The aim is to find the pressure at which TiCu3O4 (P2/m) attains a density of 5.657 g/cm³ (tolerance 0.009 g/cm³). Calculations with r2SCAN in VASP are used to answer this. Calculations are available only at the following settings: 0, 1.5, 3 and 4.5 GPa.

A first calculation is made at 0 GPa, with the result 5.465 g/cm³. At this stage the result is too low. It is known that pressure raises the density. The search therefore moves to 3 GPa, where the value is 5.592 g/cm³. From the last two runs, a linear estimate puts the target at approximately 4.5 GPa. The nearest setting that can be used is 4.5 GPa, which gives 5.653 g/cm³. This meets the target within the tolerance. The search concludes after three runs.

For reference, every run from the preceding account is given below in the sequence in which it was made.

```
pressure (GPa),density (g/cm³)
0,5.465
3,5.592
4.5,5.653
```